I had 12 crystals of three elements and wanted one with a minimum direct gap of 6.496 eV, give or take 0.200 eV. Using r2SCAN0 in VASP, I calculated the minimum direct gap for one candidate after another. All structures were first relaxed with PBEsol, and the calculations start from those. Each candidate's mean atomic mass was available before the search:

```json
[
  {"candidate": "CsSrF3", "structure": "cubic perovskite", "mean atomic mass (u)": 55.5},
  {"candidate": "TiSn3O6", "structure": "P4/mmm", "mean atomic mass (u)": 50.0},
  {"candidate": "Cd2TeS", "structure": "P3m1", "mean atomic mass (u)": 96.1},
  {"candidate": "Zn3CdS4", "structure": "P-43m", "mean atomic mass (u)": 54.6},
  {"candidate": "ScAlO3", "structure": "R32", "mean atomic mass (u)": 24.0},
  {"candidate": "SrPbO2", "structure": "P4/mmm", "mean atomic mass (u)": 81.7},
  {"candidate": "InAlSb2", "structure": "P3m1", "mean atomic mass (u)": 96.3},
  {"candidate": "FeAsCl", "structure": "Pmn2_1", "mean atomic mass (u)": 55.4},
  {"candidate": "Mg5SeS4", "structure": "R3m", "mean atomic mass (u)": 32.9},
  {"candidate": "TiCO4", "structure": "F-43m", "mean atomic mass (u)": 20.6},
  {"candidate": "InAgO2", "structure": "P6_3/mmc", "mean atomic mass (u)": 63.7},
  {"candidate": "ZrSiO4", "structure": "P2", "mean atomic mass (u)": 30.6}
]
```

Among crystals of three elements, earlier results suggest that a higher mean atomic mass mostly goes with a smaller minimum direct gap. That gave me a way to choose. The first candidate is InAgO2, and its minimum direct gap comes out as 3.649 eV. That is too low, so next comes a crystal with a lower mean atomic mass: Mg5SeS4, with 32.9 u. It gives 4.859 eV. Falling short of the target, I turned to a crystal with a lower mean atomic mass, TiCO4 at 20.6 u. It gives 6.604 eV. This crystal fits the target of 6.496 eV, and I stopped there after three runs.